### On the pressure required for a given minimum direct gap of Be4I5Br3 (P1)

To find the pressure at which Be4I5Br3 (P1) has a minimum direct gap of 4.469 eV (within 0.010 eV), I ran a series of LDA calculations in GPAW 26.7.0. The crystal structures had been relaxed with r2SCAN+D3(BJ) before these calculations. No settings other than 0, 0.5, 1 and 1.5 GPa can be used for the runs.

At 0 GPa, the calculation gives 4.604 eV. Since the starting point was an extreme setting and the result was too high, the search can only move in one direction. The next candidate is 0.5 GPa, and it yields 4.543 eV. Linearly, the target would be reached at about 1.11 GPa. The nearest setting available is 1 GPa, and it yields 4.467 eV. This agrees with 4.469 eV within the tolerance, so no further runs are needed.